A screen of crystals of space group Pm that contain nitrogen for a given electronic permittivity

Here we have 12 crystals of space group Pm that contain nitrogen. We want one whose electronic permittivity is 5.238, give or take 0.030. The runs use PBEsol in the unnamed plane-wave code, one candidate at a time. For each candidate, earlier calculations provide the band gap. The following table collects them.

<table>
<tr><th>candidate</th><th>band gap (eV)</th></tr>
<tr><td>ZrSi4GeN8</td><td>2.52</td></tr>
<tr><td>Si5GeN8</td><td>3.99</td></tr>
<tr><td>Al5Ga3N8</td><td>3.16</td></tr>
<tr><td>SiGeSnN4</td><td>1.69</td></tr>
<tr><td>HfSi3Ge2N8</td><td>2.63</td></tr>
<tr><td>Si3Ge3N8</td><td>3.23</td></tr>
<tr><td>AlGaInB5N8</td><td>2.55</td></tr>
<tr><td>Si2SnN4</td><td>2.05</td></tr>
<tr><td>ScAl2GaN4</td><td>3.17</td></tr>
<tr><td>SiC3N4</td><td>1.30</td></tr>
<tr><td>Sc3Al5N8</td><td>3.20</td></tr>
<tr><td>GaAl3N4</td><td>3.48</td></tr>
</table>

We choose the next candidate with a rule from earlier results. For crystals of space group Pm that contain nitrogen, the electronic permittivity is mostly lower when the band gap is larger.

We begin with Si5GeN8 and obtain 4.442.

This is too low. So we pick a crystal with a smaller band gap: ZrSi4GeN8, with 2.52 eV. It gives 5.152.

The result is too low. A crystal with a smaller band gap should help. We choose SiGeSnN4, at 1.69 eV, and get 5.418.

The straight line through the last two results reaches the target at a band gap of about 2.25 eV, and Si2SnN4 (2.05 eV) is closest among those left. It gives 5.253.

This crystal meets the target of 5.238. The search ends after four runs.